The aim is to find, among 13 crystals of space group P-42m, one with a minimum direct gap of 1.5 eV to within 0.1 eV. I compute the minimum direct gap for one candidate at a time using PBEsol in the unnamed plane-wave code.

From earlier calculations, I have the following values of formation energy for the candidates.

```json
[
  {"candidate": "Al2HgTe4", "formation energy (eV/atom)": -0.331},
  {"candidate": "HfTi3O8", "formation energy (eV/atom)": -3.145},
  {"candidate": "LiTaCu2Se4", "formation energy (eV/atom)": -0.644},
  {"candidate": "LiTaCu2S4", "formation energy (eV/atom)": -0.812},
  {"candidate": "Al2Ga5InN8", "formation energy (eV/atom)": -0.702},
  {"candidate": "Si14GeSn", "formation energy (eV/atom)": 0.037},
  {"candidate": "YAl2InN4", "formation energy (eV/atom)": -0.977},
  {"candidate": "HfGe3O8", "formation energy (eV/atom)": -2.012},
  {"candidate": "Sc2Ga5InN8", "formation energy (eV/atom)": -0.727},
  {"candidate": "HfSn3O8", "formation energy (eV/atom)": -2.080},
  {"candidate": "Al2CdTe4", "formation energy (eV/atom)": -0.394},
  {"candidate": "Al2InBN4", "formation energy (eV/atom)": -0.752},
  {"candidate": "LiTaCu2Te4", "formation energy (eV/atom)": -0.340}
]
```

I guide the selection by a trend seen in earlier results for crystals of space group P-42m: a higher formation energy mostly comes with a smaller minimum direct gap. HfGe3O8 is calculated first and gives 1.8 eV. With the result above the target, I move to YAl2InN4, whose formation energy of −0.977 eV/atom is higher. The calculation gives 1.8 eV. The value lies above the target, so I select Al2CdTe4, with a higher formation energy of −0.394 eV/atom. I find 1.5 eV. This crystal is the one sought, as its value is close enough to 1.5 eV to meet the tolerance.